Here the share of Tl replaced by Ga is varied until the calculated lattice parameter c of TlS (I4/mcm) lies within 0.04 Å of 6.10 Å. All runs use r2SCAN in GPAW. The available settings are 0, 25, 50, 75 and 100 %, and runs at any other setting are not possible.

The initial run is made at 100 % and returns 6.02 Å. With the starting setting at the edge of what is available and its result below the target, the search can only proceed in one direction. It moves to 50 %, where the calculation returns 6.51 Å. The runs at 50 % and 100 % fall on either side of the target, so 75 % is tried between them, giving 6.11 Å. With this, the target of 6.10 Å is met within the tolerance, and no further runs are needed.